# Searching among crystals that contain selenium for a target volume per atom

The question is which of 15 crystals that contain selenium reaches a volume per atom of 34.817 Å³, to within 0.400 Å³. Each candidate is calculated in turn using mBEEF in VASP. Below, the table lists the mean atomic mass of each candidate, which is already known.

| candidate | structure | mean atomic mass (u) |
|---|---|---|
| Sn3Te2Se | I4/mmm | 115.1 |
| LaInSe3 | Pnma | 98.1 |
| CdHg2Se3 | Cmc2_1 | 125.1 |
| CdSe | zinc blende | 95.7 |
| ZnCdSe2 | R3m | 83.9 |
| CdSe | wurtzite | 95.7 |
| HgSe | wurtzite | 139.8 |
| MgSe | zinc blende | 51.6 |
| Sn2SeS3 | R-3m | 68.8 |
| MgSe | P4_2/mnm | 51.6 |
| LaScSe3 | Pnma | 84.2 |
| Ca2SeS | P-4m2 | 47.8 |
| SnSe2 | Fd-3m | 92.2 |
| HgPbSe2 | P-4m2 | 141.4 |
| LiGaSe2 | I-42d | 58.7 |

For crystals that contain selenium, earlier results show that a higher mean atomic mass mostly goes with a larger volume per atom, and the choice of candidates followed this trend.

Starting with CdHg2Se3, the calculated volume per atom is 29.543 Å³.

The result is below the target, so we choose a crystal with a higher mean atomic mass, namely HgPbSe2 (141.4 u). It gives 34.681 Å³.

This crystal is therefore the one the search was looking for.